**Search over biaxial strain in the (110) plane for the volume per atom of GdPd3 (Cu3Au type)**

Looking for the biaxial strain in the (110) plane that gives GdPd3 (Cu3Au type) a volume per atom of 16.77 Å³ (within 0.02 Å³). Using PBEsol in VASP 6.6.1. Settings are limited to -0.8, 0, +0.8 and +1.6 %. Other values cannot be run.

Started at +1.6 %. Result: 17.23 Å³. The result is too high. From physics, stretching a crystal usually gives it more volume. So the search goes to +0.8 %. It gives 17.06 Å³. By a straight line through the last two points, the target lies at about -0.56 %. The run at -0.8 %, the closest setting available, gives 16.77 Å³. This meets the target of 16.77 Å³. Done after three runs.

All runs so far, in the order they were made:

| strain (%) | volume per atom (Å³) |
|---|---|
| 1.6 | 17.23 |
| 0.8 | 17.06 |
| -0.8 | 16.77 |